The question addressed is at which pressure the volume per atom of ScAlGaInO6 (Cm) comes to 11.56 Å³, within 0.03 Å³. It is answered with PBE calculations in Quantum ESPRESSO. Runs are restricted to 0, 2.5, 5 and 7.5 GPa.

The initial calculation is performed at 0 GPa and yields 12.20 Å³.

The value obtained so far is too high. Since pressure lowers the volume per atom, 5 GPa was run next, and 11.77 Å³ was obtained.

From a straight line through the two most recent results, the target is expected near 7.4 GPa. At 7.5 GPa, the closest available setting, 11.56 Å³ is obtained.

With this, 11.56 Å³ is reached within the tolerance, and no further setting is tried.